## Adjustment of the mean nearest-neighbour distance of TiGaSb (Fdd2) by biaxial strain in the (010) plane

The aim is to determine the biaxial strain in the (010) plane for which TiGaSb (Fdd2) attains a mean nearest-neighbour distance of 2.709 Å, within a tolerance of 0.001 Å. The calculations are carried out in CP2K with LDA. Calculations are available only at the following settings: 0, +0.8, +1.6 and +2.4 %.

The first run, at +0.8 %, gives 2.706 Å.

This is below the target. Since a single run does not show which direction to take, a second run is made at 0 %. It gives 2.709 Å. This value meets the target of 2.709 Å within the tolerance, which concludes the search.